Here is how I looked for the biaxial strain in its plane that brings the band gap of Hf2TiSnS8 (single layer) to 1.42 eV, within 0.01 eV. All runs used HSE06 in VASP. All structures had been relaxed beforehand with PBEsol. Only 0, +0.8, +1.6 and +3.2 % are available as settings for these runs.

First I tried 0 % and got 1.35 eV. After the first result came back too low at an end of the range, the search could only go one way. +0.8 % was next in line and returned 1.42 eV. This lands close enough to the target of 1.42 eV, and the search ended after two runs.